### A target bulk modulus among crystals of space group Amm2

Calculations with PET-OMat-S in UPET are run on one candidate at a time to find which of 12 crystals of space group Amm2 has a bulk modulus of 212.64 GPa, within 6.00 GPa.

Values of the formation energy for all candidates, taken from earlier calculations, appear in the following table.

```
candidate,formation energy (eV/atom)
Y2GaRe4GeC2,-0.283
Fe2CoNiPd2,-0.026
Hf2Ni8As3P,-0.561
VCr3B3C,-0.440
Hg4TeSeS2,-0.132
Nb2WCN2,-0.739
Pd5RuGe3,-0.422
Ni2CuAg,0.183
TaMoSi3Ge,-0.338
Zr2VW3Si3,-0.428
Zr3Ta3Ga4,-0.354
TaW2MoP4,-0.598
```

Since earlier results for crystals of space group Amm2 show that those with a higher formation energy mostly have a lower bulk modulus, the formation energy served as a guide in choosing the next candidate.

Calculating Fe2CoNiPd2 first yields a bulk modulus of 155.05 GPa. That result is too low, so the next candidate is a crystal with a lower formation energy: Y2GaRe4GeC2, whose formation energy is -0.283 eV/atom. It gives 185.14 GPa. A linear estimate from the last two results suggests a formation energy of about -0.518 eV/atom. Among the crystals not yet calculated, Hf2Ni8As3P is the closest, at -0.561 eV/atom, and its result is 177.12 GPa. Contrary to the rule of thumb, Hf2Ni8As3P took the value further from the target. The formation energy evidently does not decide the outcome by itself, and the search goes on. To bring the value up, the search turns to Nb2WCN2, which has a lower formation energy of -0.739 eV/atom. Its result is 331.77 GPa. A straight line through the last two results puts the target at a formation energy of about -0.602 eV/atom. Of the candidates left, TaW2MoP4 comes closest, with -0.598 eV/atom, and gives 213.04 GPa. This crystal is the one that was looked for, and the search stopped here.